Screening sheets that contain indium by interlayer binding energy

We search 14 sheets that contain indium for an interlayer binding energy of 0.2891 J/m², within 0.0050 J/m². Candidates are calculated one by one with PBE+D3(BJ) in GPAW 26.7.0. Earlier calculations give the layer spacing of each candidate:

\begin{tabular}{lrr}
\hline
candidate & form & layer spacing (Å) \\
\hline
InS & turned 180°, S over S & 8.7964 \\
InSbTeSe2 & parallel, Te over Se & 10.3739 \\
GaInTeSe & turned 180°, Se over a hollow & 8.2280 \\
GaInSeS & turned 180°, Se over In & 8.0690 \\
InSe & parallel, Se over a hollow & 8.3317 \\
In2S3 & turned 180°, S over S & 9.6396 \\
In2TeSe & parallel, Se over a hollow & 8.5176 \\
In2Te3 & turned 180°, Te over Te & 10.9021 \\
AlInCdS4 & turned 180°, S over a deeper S & 12.4926 \\
YInCl2 & turned 180°, Cl over Cl & 9.5536 \\
InBiPBr & turned 180°, Bi over P & 8.0008 \\
GaInS2 & parallel, S over S & 8.5929 \\
GaInSe2 & parallel, Se over In & 8.1584 \\
In2SeS & parallel, S over a hollow & 8.2054 \\
\hline
\end{tabular}

A guide for sheets that contain indium: when the layer spacing is larger, the interlayer binding energy is mostly lower. Earlier results show this.

1. InBiPBr is tried first. Its interlayer binding energy is 0.4553 J/m².
2. The value is too high. Next comes In2Te3, whose layer spacing is larger, at 10.9021 Å. It gives 0.2205 J/m².
3. Assuming a straight line through the last two results, the target lies at a layer spacing of about 10.0544 Å. We pick InSbTeSe2, whose layer spacing of 10.3739 Å is closest, and get 0.2502 J/m².
4. A straight line through the last two results puts the target at a layer spacing of about 9.6821 Å. The closest remaining candidate is In2S3, at 9.6396 Å. It gives 0.2043 J/m².
5. In2S3 breaks the rule, since its result moved away from the target. The layer spacing alone does not decide. We continue. Since the value is too low, the next candidate has a smaller layer spacing. That is GaInSeS, with 8.0690 Å. Its result is 0.2873 J/m².

This crystal fits. No further candidate is needed.